**Which value of the biaxial strain in its plane gives W2MoS6 (single layer) the required minimum direct gap**

Here is a search problem. For W2MoS6 (single layer), at which biaxial strain in its plane does the minimum direct gap come to 1.99 eV within 0.01 eV? The runs use rVV10 in Quantum ESPRESSO. Keep in mind that the geometries come from an earlier relaxation with PBEsol. For this exercise, a calculation can be done at -1, -0.5, 0, +0.5 and +1 %, but not in between or beyond these values.

We start at -0.5 %. The result is 1.93 eV. Since the result is too low and one point says nothing about the trend, we also try -1 %. This gives 1.99 eV. That is close enough to the target of 1.99 eV, and we can stop.